Calculations with MACE-MPA-0 in MACE were used to determine the pressure for which SiSnC3 (R3m) reaches a lattice parameter c of 39.84 Å, within 0.03 Å. The available runs are restricted to 0, 4, 8 and 12 GPa, and intermediate settings were not computed.

We started at 0 GPa, which gives 40.38 Å. It is known that pressure usually shortens the lattice parameters. As the value so far is too high, the search turned to 8 GPa, where the result was 40.01 Å. By a linear estimate from the last two results the target lies near 11.7 GPa, so the next run was at 12 GPa, the closest available, giving 39.85 Å. This is within the tolerance, which ends the search after three runs.